## Finding the strain along [001] under uniaxial stress that gives CoIrRu (Imm2) a target density

At which strain along [001] under uniaxial stress does the density of CoIrRu (Imm2) reach 15.05 g/cm³, within 0.01 g/cm³? We answer this with a series of PBE calculations in GPAW 26.7.0. Runs were possible at -2.4, -1.6, -0.8 and 0 % and at no other settings, which limits the question to these points.

A first calculation at -2.4 % gives 15.17 g/cm³. The value so far was too high. Because stretching a crystal usually lowers its density, the next run used -1.6 %, which gave 15.11 g/cm³.

Drawing a straight line through the last two results places the target near -0.80 %. The run at -0.8 %, the nearest possible setting, gives 15.05 g/cm³. That is close enough to the target of 15.05 g/cm³, and the search is complete after three runs.